At which biaxial strain in the (11-20) plane does the volume per atom of ZrFe6Ge6 (P6/mmm) equal 13.38 Å³, within 0.05 Å³? MACE-MPA-0 calculations in MACE are used to answer this. Runs are available at -2.4, -1.2, 0, +1.2 and +2.4 % and at no intermediate or further settings.

Starting at 0 %, the calculated value is 13.85 Å³. So far the result is too high. From physics, stretching a crystal usually gives it more volume. Accordingly, −1.2 % was run next, and it gave 13.62 Å³. From the last two runs, a linear estimate gives roughly −2.5 %. The next run is therefore at −2.4 %, the nearest possible setting, and gives 13.40 Å³. Since this is close enough to 13.38 Å³, the search is complete.